We search 11 crystals of space group P-62m for a Young's modulus of 262.2 GPa, allowing a tolerance of 9.0 GPa. Each candidate is treated individually with the unnamed plane-wave code at the PBEsol level.

For each candidate, the mean nearest-neighbour distance has been determined in earlier calculations. These values are collected below.

\begin{tabular}{lr}
\hline
candidate & mean nearest-neighbour distance (Å) \\
\hline
Zr3Al3Cu2Pt & 2.5989 \\
Ti3In3Ir2 & 2.7316 \\
TiNbGe & 2.5937 \\
TiMoGe & 2.5766 \\
Cu2Si & 2.4566 \\
Zr3Al3PdIr2 & 2.6565 \\
TiNiSi & 2.3753 \\
Zr3Al3Ag2Pd & 2.6661 \\
BaCl2 & 3.1076 \\
Hf2NbMo3N6 & 2.1852 \\
Cd6SeS5 & 2.6931 \\
\hline
\end{tabular}

The choice of the next candidate is informed by earlier results for crystals of space group P-62m, in which the Young's modulus tends to be lower where the mean nearest-neighbour distance is larger. For the first candidate, Cd6SeS5, the calculation yields 43.2 GPa. The result being too low, the search proceeds to TiNiSi, whose mean nearest-neighbour distance of 2.3753 Å is smaller. It returns 267.3 GPa. TiNiSi meets the target with 267.3 GPa, after two runs.